We searched among 9 crystals with the zinc-blende structure for one with a Fermi velocity of 7.9 ×10⁵ m/s, within 0.2 ×10⁵ m/s, calculating the Fermi velocity of one candidate at a time with AM05 in VASP. The table below lists the mean nearest-neighbour distance of each candidate, taken from earlier calculations.

```
candidate  mean nearest-neighbour distance (Å)
GePb                                    2.7562
RhGe                                    2.3551
InGe                                    2.6593
TaC                                     2.0732
CuSe                                    2.3447
MnN                                     1.8240
MoC                                     2.0072
PtSi                                    2.3253
NbN                                     2.0548
```

Among crystals with the zinc-blende structure, earlier results showed that the Fermi velocity was mostly higher where the mean nearest-neighbour distance was larger. The search followed this trend. Starting with InGe, we found a Fermi velocity of 6.9 ×10⁵ m/s. The last value fell short of the target, so GePb, with its larger mean nearest-neighbour distance of 2.7562 Å, was calculated next, giving 8.0 ×10⁵ m/s. This crystal fell within the tolerance, so the search was complete after two runs.